**Selection by minimum direct gap among crystals of space group P3m1 that contain sulfur**

Among 10 crystals of space group P3m1 that contain sulfur, a crystal with a minimum direct gap of 1.79 eV is sought, within a tolerance of 0.03 eV. Each candidate is calculated in turn, with G0W0@PBEsol in VASP. The crystal structures were relaxed beforehand with PBE+D3(BJ). As a guide, the mean atomic mass of each candidate is tabulated below.

\begin{tabular}{lr}
\hline
candidate & mean atomic mass (u) \\
\hline
Mo2SeS3 & 61.18 \\
Al4TeSe2S & 53.19 \\
Ga4SeS3 & 56.76 \\
Ga3InSe2S2 & 68.26 \\
Hf2Se3S & 104.33 \\
W2TeS3 & 98.58 \\
Sn2SeS3 & 68.76 \\
Ga4Se3S & 68.48 \\
ScGaS3 & 42.17 \\
W2SeS3 & 90.47 \\
\hline
\end{tabular}

In earlier work on crystals of space group P3m1 that contain sulfur, crystals with a higher mean atomic mass have mostly shown a smaller minimum direct gap. The next candidate is chosen with this in mind. The first calculation, for Sn2SeS3, yielded 1.62 eV. The result falls short of the target. The next candidate is therefore Ga4SeS3, whose mean atomic mass is lower at 56.76 u. Its result was 2.30 eV. Drawing a straight line through the previous two results pointed to a mean atomic mass of about 65.76 u. Among those left, Ga3InSe2S2 (68.26 u) was closest. Its result was 1.78 eV. The result matches the target of 1.79 eV, so this is the crystal that was looked for. The search took three runs.